**Picking one of the crystals of four elements by its band gap**

This search covers 14 crystals of four elements. The aim is a band gap of 3.30 eV, within 0.10 eV, calculated with HSE06 in VASP, one crystal after another. Before these calculations, another method, PBE+D3(BJ), relaxes the crystal structures. Known beforehand for all candidates, the mean atomic mass is:

| candidate | structure | mean atomic mass (u) |
|---|---|---|
| BiSbS2I2 | Pmn2_1 | 108 |
| Sb2TeSeS | P2_1/m | 96 |
| YTaBr7Cl | P1 | 86 |
| BiSbTe2Se | Pm | 133 |
| ZrHfSe2S2 | Cm | 82 |
| VInN2Cl2 | Cm | 44 |
| TiMoSe2S2 | Pm | 61 |
| InBiTeSe2 | R3m | 122 |
| NbIBrO | C2 | 79 |
| ScSb3Te5Se | Pm | 113 |
| MgAl2Se2S2 | R-3m | 43 |
| BiSb3Te3Se3 | Cm | 119 |
| ZnCdAs2S6 | C2 | 52 |
| MgZnAsI | P3m1 | 73 |

The choice follows a trend from earlier results: in crystals of four elements, the mean atomic mass and band gap mostly move in opposite directions, so a higher mean atomic mass points to a smaller band gap. First candidate: BiSbTe2Se. Its band gap comes out at 0.37 eV. Since the value is too low, we try ZnCdAs2S6, which has a lower mean atomic mass (52 u). Result: 2.64 eV. That is too low, so we move to a crystal with a lower mean atomic mass: MgAl2Se2S2, at 43 u. It gives 3.36 eV. The result meets the target of 3.30 eV, so this crystal is the answer.